### Finding the shear strain between [100] and [001] at which ScAlN2 (P4/mmm) reaches a target band gap

We want a band gap of 1.746 eV for ScAlN2 (P4/mmm), within 0.007 eV. The setting to change is the shear strain between [100] and [001]. All runs are HSE06 calculations in VASP 6.6.1. The atomic positions and cells had been relaxed with r2SCAN before these runs. The choice is limited to 0, +1.5, +3 and +4.5 %. A run at a setting in between is not possible.

The first setting is 0 %. It gives 1.832 eV. The first setting lies at the end of the range. Its value is too high. So the search continues on the one side that is left, with +1.5 %. This gives 1.800 eV. We draw a straight line through the last two results. It meets the target near +4.0 %. We run at +4.5 %, the closest setting, and get 1.683 eV. The linear estimate from the last two runs is about +2.9 %. The closest setting we can use is +3 %. There the result is 1.744 eV. The value matches 1.746 eV within the tolerance, and no further run is needed.

Each run is shown below, in the order in which it was made.

```json
[
  {"strain (%)": 0, "band gap (eV)": 1.832},
  {"strain (%)": 1.5, "band gap (eV)": 1.800},
  {"strain (%)": 4.5, "band gap (eV)": 1.683},
  {"strain (%)": 3, "band gap (eV)": 1.744}
]
```